Search over thickness of a film with (110) faces for a target minimum direct gap in InSb (zinc blende)

The target is a minimum direct gap of 0.78 eV ± 0.05 eV for InSb (zinc blende). The thickness of a film with (110) faces is varied, and each setting is evaluated with LDA in VASP 6.6.1. Of all conceivable settings, runs are possible only at 4.6, 9.1, 13.7 and 18.2 Å.

The first setting tested was 18.2 Å, giving 0.38 eV.

A value that was too low was obtained with the first run, which used an extreme setting. Settings on one side only are left to be tried. 9.1 Å was run next and yielded 0.81 eV. With this result inside the tolerance, the search was concluded after two runs.